### Target minimum direct gap for SiGe (zinc blende): scan of thickness of a hydrogen-capped film with (110) faces

Calculations with r2SCAN in GPAW 26.7.0 determine the thickness of a hydrogen-capped film with (110) faces that brings the minimum direct gap of SiGe (zinc blende) to 1.20 eV within 0.04 eV. The available settings are limited to 3.9, 7.8, 11.7 and 15.7 Å.

At 15.7 Å the value is 1.11 eV. 7.8 Å is tried next, as the first run, made at the outermost setting, came out too low and left settings on one side only. Result: 1.48 eV. The target lies between the results at 7.8 Å and 15.7 Å, so next 11.7 Å: 1.22 eV. The search is complete after three runs, as this result lies within tolerance.